# Finding a target band gap among crystals that contain indium

Which of 13 crystals that contain indium has a band gap of 1.101 eV, within 0.070 eV? To find out, the band gap is calculated with B3LYP in VASP for one candidate at a time. The crystal structures used here had been relaxed beforehand with PBEsol. The mean atomic mass of each candidate is already known and is listed in the table below.

| candidate | structure | mean atomic mass (u) |
|---|---|---|
| Al2InAs3 | I-4m2 | 65.59 |
| Al5Ga3In2Sb10 | Pm | 89.57 |
| Al3Ga2InSb6 | Cm | 88.81 |
| YScInN3 | P3m1 | 48.45 |
| AlInAsP | Pm | 61.92 |
| In3AuSb2Te2 | P-4m2 | 130.02 |
| Al5In3Sb2As2P4 | Cm | 62.29 |
| ScGaIn2Sb4 | P3m1 | 103.92 |
| AlIn2Sb3 | P3m1 | 103.65 |
| YInN2 | Cmmm | 57.94 |
| AlInP2 | F-43m | 50.94 |
| AlGaIn4As6 | Cm | 83.79 |
| NaIn3Sb2Te2 | P-4m2 | 108.27 |

We know from earlier results that, within crystals that contain indium, a higher mean atomic mass usually comes with a smaller band gap, and we let this guide the choice. For AlInAsP, the first candidate, the calculation yields 2.168 eV. We are above the target, so a crystal with a higher mean atomic mass comes next. For AlIn2Sb3, with 103.65 u, the value is 1.295 eV. A linear estimate based on the last two points places the target at a mean atomic mass of roughly 112.92 u. We therefore calculate NaIn3Sb2Te2, whose mean atomic mass of 108.27 u is closest, and obtain 1.138 eV. This is close enough to the target of 1.101 eV, so this is the crystal we set out to find.